## Setting the maximum atomic spin moment of Ti3CrN4 (Pm-3m) by varying the share of N replaced by Cl

At which share of N replaced by Cl does the maximum atomic spin moment of Ti3CrN4 (Pm-3m) come to 3.25 μB, within 0.03 μB? This question is answered here with r2SCAN calculations in VASP 6.6.1. Only the settings 0, 6.25, 12.5 and 25 % were available for the runs.

A first run was made at 6.25 % and gave 2.81 μB. Since the value is too low and a single run cannot tell which direction to move in, a second run at 0 % was needed, and it gives 2.65 μB. From a linear estimate based on the last two runs, the target should be reached at about 23.4 %. Running at the nearest available setting, 25 %, gives 3.23 μB. Since this result lies within the tolerance, the search was complete after three runs.